The task is to find, among 10 crystals of space group Immm, the one with a shear modulus of 225.83 GPa within 6.00 GPa. Calculations with PET-OMAD-S in UPET treat the candidates one by one.

The table below lists the mean nearest-neighbour distance for each candidate, taken from earlier calculations.

\begin{tabular}{lr}
\hline
candidate & mean nearest-neighbour distance (Å) \\
\hline
ZrTi2C3 & 2.1753 \\
HfVB4 & 1.9659 \\
Pb3SeS2 & 2.9527 \\
Hf2Ti5N7 & 2.1195 \\
ZrTa2C3 & 2.2294 \\
TiTa2C3 & 2.1855 \\
Ca2CdPd2 & 2.8090 \\
La2Sc3N5 & 2.2618 \\
HfTa2C3 & 2.2300 \\
Sn3SbAs2 & 2.8547 \\
\hline
\end{tabular}

Earlier results for crystals of space group Immm show that those with a larger mean nearest-neighbour distance mostly have a lower shear modulus. This guides the choice of candidates. The first candidate is TiTa2C3. Its shear modulus is 165.45 GPa. Too low. A candidate with a smaller mean nearest-neighbour distance follows, namely HfVB4 at 1.9659 Å, and yields 221.75 GPa. This crystal meets the target of 225.83 GPa, so no further candidate follows.